## Searching among crystals that contain lithium for a given elastic constant C33

The goal is a crystal with an elastic constant C33 of 59 GPa, within 8 GPa, from among 10 crystals that contain lithium. Each candidate is computed separately using MACE-MPA-0 in MACE 0.3.16. Values of the mean nearest-neighbour distance from earlier calculations are given below for all candidates.

```
candidate            mean nearest-neighbour distance (Å)
Li2NbBiO6 (R-3)                                    2.019
LiCrAsI (P3m1)                                     2.696
CaLi4Se2I2 (P4/mmm)                                2.681
Li2ReMoO6 (R-3)                                    1.944
LiAu2Sn2Pb (R3m)                                   2.804
LiZnSn2 (P-3m1)                                    2.751
Li2NbFe3O8 (R-3m)                                  2.030
Li2TaSbO6 (P4/m)                                   2.068
LiMg2In2Ir3 (P-4m2)                                2.756
Li9Sn4 (P6_3/mmc)                                  2.800
```

The choice is guided by earlier results for crystals that contain lithium. In these, a larger mean nearest-neighbour distance mostly accompanies a lower elastic constant C33. The first candidate is LiMg2In2Ir3. Its elastic constant C33 comes out as 165 GPa. A value above the target calls for a larger mean nearest-neighbour distance. The choice is LiAu2Sn2Pb, whose mean nearest-neighbour distance is 2.804 Å, and its result is 61 GPa. The search is complete. This crystal is the one that was looked for.